**Screening crystals that contain germanium by their band gap**

Here 8 crystals that contain germanium are checked one at a time for a band gap of 1.02 eV, to within 0.10 eV, using HSE06 in VASP. Before the calculations, each structure was relaxed with r2SCAN. For guidance, here is the known mean atomic mass of each candidate.

| candidate | structure | mean atomic mass (u) |
|---|---|---|
| MgAg2GeSe4 | Ama2 | 79 |
| GeSn3Se4 | P4/mmm | 93 |
| Ge4PbO9 | C2 | 46 |
| ZnCu2GeS4 | I-42m | 49 |
| CdCu2GeTe4 | I-42m | 103 |
| Pd2Si3Ge | Pn-3m | 62 |
| SiGeSn2O8 | P2/m | 39 |
| SiGe3 | P6_3mc | 61 |

We can use a trend seen before in crystals that contain germanium: a higher mean atomic mass mostly comes with a smaller band gap. It points to the next candidate.

Candidate one is MgAg2GeSe4, which gives 0.00 eV.

The value falls short, so we pick Pd2Si3Ge, with a lower mean atomic mass of 62 u. Its result is 0.00 eV.

The last result sits below the target. Next comes ZnCu2GeS4, with its lower mean atomic mass of 49 u, and it gives 1.69 eV.

By a linear estimate, the target needs a mean atomic mass of about 54 u. Among the remaining crystals, SiGe3 is closest at 61 u. Its result is 0.81 eV.

After four runs, nothing fits. Judging from the results and the search rule, the mean atomic mass we need should lie between 49 u and 61 u, and no candidate left to try has a value there. Nearest was SiGe3, with 0.81 eV.